# Choice of the pressure for a given density of Na2SnPbI6 (P4/mmm)

Calculations with PET-OMAD-S in UPET are used to find at which pressure the density of Na2SnPbI6 (P4/mmm) comes to 5.0 g/cm³, within 0.1 g/cm³. Only the settings 0, 1.5, 3 and 6 GPa can be used.

A first calculation at 0 GPa yields 4.0 g/cm³. The last result is too low, and pressure raises the density. The next setting is 1.5 GPa. It yields 4.4 g/cm³. A linear estimate from the last two runs puts the target near 3.7 GPa. We run at 3 GPa, the closest setting, and get 4.6 g/cm³. A straight line through the last two runs reaches the target at about 6.0 GPa. The nearest available setting is 6 GPa. It gives 5.0 g/cm³. This is within the tolerance, so the search ends.